We want to find the pressure at which AlBN2 (Pmm2) has a minimum direct gap of 3.824 eV, allowing 0.007 eV either way. Each run is a calculation with HSE06@PBE in GPAW. Before these calculations, the crystal structures had been relaxed with a different method, r2SCAN+D3(BJ). Runs are available at 0, 1, 2 and 4 GPa and at no other settings.

The first run, at 2 GPa, gives 3.907 eV.

That is too high. With one run we cannot yet tell which way to go, so we try 4 GPa next and get 3.977 eV.

A straight line through the last two runs reaches the target at about -0.4 GPa. The nearest available setting is 0 GPa, which gives 3.828 eV.

That is within the tolerance, and no further runs are needed.